### Search over pressure for the density of Na2Au2TeSe (P4mm)

The pressure at which Na2Au2TeSe (P4mm) has a density of 7.67 g/cm³ (tolerance 0.02 g/cm³) is determined from a series of PET-MAD-S 1.6 calculations with UPET 0.3.1. Calculations are available only at 0, 0.5, 1 and 1.5 GPa.

Starting at 0 GPa, the value obtained is 7.57 g/cm³. It is known that pressure raises the density. As the value so far is too low, the search continued with 0.5 GPa. The result was 7.68 g/cm³. This is within the tolerance of the target, and the search ends.